Sought is the pressure at which Ti4O5 (I4/m) has a lattice parameter a of 6.619 Å (within 0.007 Å). Calculations with PW91 in SIESTA 5.4.2 are used for this. No settings other than 0, 3, 6 and 12 GPa are accessible for the runs.

The search is started at 3 GPa, where 6.600 Å results. Because pressure usually shortens the lattice parameters, a value that is too low indicates on which side the next setting should lie. The setting 0 GPa was taken and yielded 6.633 Å. The target of 6.619 Å could not be met within the tolerance. It lies between the results for 0 GPa and 3 GPa, two neighbouring settings, of which 0 GPa comes closer with 6.633 Å. Interpolating linearly between the two results, 6.619 Å is reached at about 1.3 GPa.